## How to search crystals that contain aluminium for a target shear modulus

Which of these 16 crystals that contain aluminium has a shear modulus of 100 GPa, to within 3 GPa? To find out, we calculate the shear modulus for one candidate at a time, using MACE-MPA-0 in MACE. The table below lists the formation energy of each candidate, known from earlier calculations.

\begin{tabular}{lrr}
\hline
candidate & structure & formation energy (eV/atom) \\
\hline
TiNbAl2 & Cmmm & -0.37 \\
Al4Ge & R-3m & 0.30 \\
Al5BO & C2 & -0.43 \\
Zn2AlCu5 & I4/mmm & -0.14 \\
AlGa2Sb2As & P3m1 & -0.23 \\
Al3GaIn3Sb7 & R3m & -0.13 \\
SrCaAl4Si4 & P2/m & -0.30 \\
AlGa3GeSb2Te & Cm & -0.16 \\
Lu2MgAl & Heusler & -0.24 \\
ZrAlInNi2 & Cmmm & -0.36 \\
AlIn2Fe3Co6 & Immm & -0.06 \\
AlInHgO4 & R3m & -1.77 \\
ZnAlPt6 & P4/mmm & -0.52 \\
TiTaAl4 & Amm2 & -0.35 \\
Sc2AlGa2N5 & R-3m & -1.01 \\
AlIn4Sb2As3 & R3m & -0.19 \\
\hline
\end{tabular}

Among crystals that contain aluminium, a higher formation energy mostly goes together with a lower shear modulus, as earlier results show. This gives us a useful hint for choosing the next candidate.

Our first choice is ZrAlInNi2, and the calculation gives 38 GPa. Since the value is too low, a crystal with a lower formation energy is chosen next. This is Sc2AlGa2N5, with −1.01 eV/atom, and it gives 113 GPa. Since the value exceeds the target, the next candidate should have a higher formation energy. The calculation for ZnAlPt6, whose formation energy is −0.52 eV/atom, gives 73 GPa. The search has now run its course without finding the crystal it was looking for. Based on the results and the rule we followed, the formation energy of that crystal should lie between −1.01 eV/atom and −0.52 eV/atom. The remaining candidates all lie outside this range. For reference, the closest result was that of Sc2AlGa2N5, at 113 GPa.